**Share of P replaced by As required for a given mean nearest-neighbour distance of B2PN (P3m1)**

For B2PN (P3m1), the share of P replaced by As was sought at which the mean nearest-neighbour distance equals 1.7217 Å to within 0.0020 Å, using VASP with PBE. The runs are restricted to the settings 0, 33.3, 66.7 and 100 %.

The first run, at 0 %, gave 1.6997 Å.

A value that was too low was obtained with the first run, which used an extreme setting. Settings on one side only are left to be tried. 66.7 % was run next and yielded 1.7218 Å.

The target of 1.7217 Å is thereby met within the tolerance, and the search was stopped.

An exact value of 1.7217 Å would be expected at approximately 66.4 %, by interpolation between the runs.